Using MEAM in LAMMPS, we search for the biaxial strain in the (001) plane at which the density of Fe7Co6Ni (P2/m) lies within 0.006 g/cm³ of 8.136 g/cm³. The setting cannot be varied freely here, because results can be obtained at -1, -0.5, 0, +0.5 and +1 % and at no other values.

A first calculation at 0 % yields 8.183 g/cm³. So far the value is too high. Since stretching a crystal usually lowers its density, the next setting should lie on the side that corrects this, and we therefore try +0.5 %, which gives 8.155 g/cm³. The straight line through the two latest runs meets the target at about +0.84 %. Taking the nearest available setting, +1 %, we find 8.126 g/cm³. The search therefore ends without a setting that satisfies the tolerance. Between the neighbouring settings +0.5 % and +1 % the result passes through the target of 8.136 g/cm³, but neither run lands close enough to it. The best we can offer is +1 %, with 8.126 g/cm³. Interpolating linearly between the two results, we would expect to reach the target at about +0.83 %.

The runs discussed so far are gathered here, listed in the order in which they were performed.

| strain (%) | density (g/cm³) |
|---|---|
| 0 | 8.183 |
| 0.5 | 8.155 |
| 1 | 8.126 |